Which of 11 films with (10-10) faces that contain magnesium has a work function of 2.56 eV, within 0.10 eV? We calculate the work function for one candidate at a time, with PBEsol in VASP. Here is the mean nearest-neighbour distance of each candidate, as found in earlier calculations.

| candidate | crystal structure | film | mean nearest-neighbour distance (Å) |
|---|---|---|---|
| Na2MgSn(10-10) | P6_3/mmc | 8.7 Å | 2.967 |
| MgInPtSi(10-10) | – | 7 Å, In at the surface | 2.556 |
| Mg5Pb(10-10) | P-62m | 4.8 Å | 3.118 |
| LiMg2(10-10) | P-3m1 | 10.9 Å | 3.048 |
| BaMg2(10-10) | P6_3/mmc | 5.7 Å | 3.264 |
| Mg2Zn3CdO6(10-10) | – | 10 Å, Cd at the surface | 2.059 |
| SrMg2(10-10) | P6_3/mmc | 5.6 Å | 3.250 |
| Mg4CuO5(10-10) | – | 14 Å, Cu at the surface | 1.925 |
| Ba4Mg7Cd(10-10) | – | 11 Å, Cd at the surface | 3.259 |
| MgAgPtSi(10-10) | – | 7 Å, Ag at the surface | 2.516 |
| YMgTl(10-10) | – | 13 Å, Tl at the surface | 2.979 |

In earlier results for films with (10-10) faces that contain magnesium, the work function mostly falls as the mean nearest-neighbour distance rises, so a larger mean nearest-neighbour distance points to a smaller work function. This guides our choice. The first candidate is Mg2Zn3CdO6(10-10), with a work function of 5.34 eV. That is too high, so the next crystal should have a larger mean nearest-neighbour distance: SrMg2(10-10), with 3.250 Å. It gives 2.77 eV. Since the value is too high, the next candidate has a larger mean nearest-neighbour distance: BaMg2(10-10) with 3.264 Å, giving 2.50 eV. This is the crystal we were looking for.